This memo sets out a search for the biaxial strain in the (001) plane giving ZnHgI4 (P-4m2) a strain normal to the plane of -3.284 % within 0.300 %, using PBE+D3(BJ) calculations in CP2K. Runs are limited to -2.4, -1.2, +1.2 and +2.4 %, and no intermediate settings are available.

At -2.4 % the result is 2.730 %.

It is known that a crystal that is stretched in a plane usually gets thinner across it. As the present value is too high, the next run uses +1.2 %, which returns -1.541 %.

A straight line through the last two runs reaches the target at about +2.7 %. The nearest available setting is +2.4 %, which gives -3.127 %.

This meets the target of -3.284 % within tolerance. The search is complete after three runs.